The task is to pick from 8 crystals of space group R-3m the one whose effective hole mass comes within 0.010 mₑ of 0.206 mₑ. Calculations with LAK in VASP 6.6.1 are run for one candidate at a time. The crystal structures used here had been relaxed beforehand with another method, PBE. We start from what earlier calculations have already established, namely the band gap of each candidate, given in the table that follows.

| candidate | band gap (eV) |
|---|---|
| ScInN2 | 2.514 |
| BaMgSe2 | 2.359 |
| Si3Ge3N8 | 2.619 |
| Sn4BiSb3O14 | 2.538 |
| MgPb3Se4 | 1.024 |
| HgPb3Se4 | 0.741 |
| LiSbTe2 | 0.953 |
| YbZnS2 | 3.002 |

Among crystals of space group R-3m, earlier results show that a larger band gap mostly goes with a larger effective hole mass. This trend helps us decide which candidate to try next. The search opens with BaMgSe2, whose effective hole mass is 0.432 mₑ. This is too high, so we turn to a crystal with a smaller band gap: MgPb3Se4, whose band gap is 1.024 eV. It gives 0.206 mₑ. The result meets the condition, so this is the crystal sought, found after two runs.